**The effective hole mass across crystals of four elements: looking for a given value**

The goal is to find which of 14 crystals of four elements has an effective hole mass of 0.397 mₑ, within 0.070 mₑ. The effective hole mass is calculated with SCAN in VASP 6.6.1, one candidate at a time. These calculations start from structures that had already been relaxed with PBEsol.

Earlier calculations provide the band gap of all candidates. These values are listed below.

```
candidate   structure  band gap (eV)
ScGaInN3         P3m1            2.1
Zr2HfSn3N8       C2/m            0.5
SiGe2SnO8        Cmmm            2.4
AlBPN          Pmc2_1            1.0
ScAl2In3N6         Cm            1.6
BaTiCO           P3m1            1.5
V4Co4SiGe3      P-43m            0.9
Zn4TeSe2S          Pm            1.3
AlGa2InO6       P-3m1            2.7
Al2In4SbP5         Pm            0.6
MgCdGe2O6          R3            3.1
ScAlGa2N4       P-42m            3.0
KCuAgI3          Pmm2            2.0
Sn4TeSeS6         R3m            0.4
```

Earlier results for crystals of four elements show a trend. Those with a larger band gap mostly have a larger effective hole mass. We use this to guide the choice. For the first run, I chose ScGaInN3. Its calculated effective hole mass is 0.646 mₑ. The value lies above the target. A crystal with a smaller band gap is therefore next. This is ScAl2In3N6, at 1.6 eV. The result is 1.171 mₑ. With ScAl2In3N6, the search moved in the wrong direction. This goes against the rule of thumb. Other things besides the band gap must matter. The next step follows. Since the value is too high, the search moves to a smaller band gap. The next candidate is Zr2HfSn3N8, with 0.5 eV. It gives 0.433 mₑ. This crystal meets the target. No further candidates need to be checked.